VO2 (rutile): the pressure that gives a density of 5.27 g/cm³ within 0.03 g/cm³ is sought. Each run uses PBEsol in the unnamed code. We can compute at -2, -1, 0, 0.9, 2.1, 4.5, 9, 15, 22.5 and 30 GPa, and at no setting in between.

Starting at 2.1 GPa: 4.81 g/cm³.
Current result: too low. Because pressure raises the density, 4.5 GPa is the setting to try next. The run gives 4.86 g/cm³.
A straight line through the last two runs reaches the target near 24.18 GPa. Nearest available setting 22.5 GPa gives 5.15 g/cm³.
Straight-line estimate: 29.95 GPa. Next run at 30 GPa, the nearest available, returns 5.26 g/cm³.
This result is close enough to 5.27 g/cm³, and the search ends.